This entry determines, by PBEsol calculations in Quantum ESPRESSO 7.5, the pressure at which FeB4 (Pnnm) attains a lattice parameter a of 4.447 Å within 0.003 Å. Only the settings 0, 2.5, 5, 7.5 and 10 GPa are open to calculation.

Beginning with 5 GPa, I get 4.432 Å. I next try 0 GPa, because the current value is too low and pressure usually shortens the lattice parameters. The run gives 4.464 Å.

Drawing a straight line through the two latest results, I expect the target at roughly 2.7 GPa. The nearest setting I can use is 2.5 GPa. It gives 4.448 Å. This result lies close enough to 4.447 Å, and the search ends after three runs.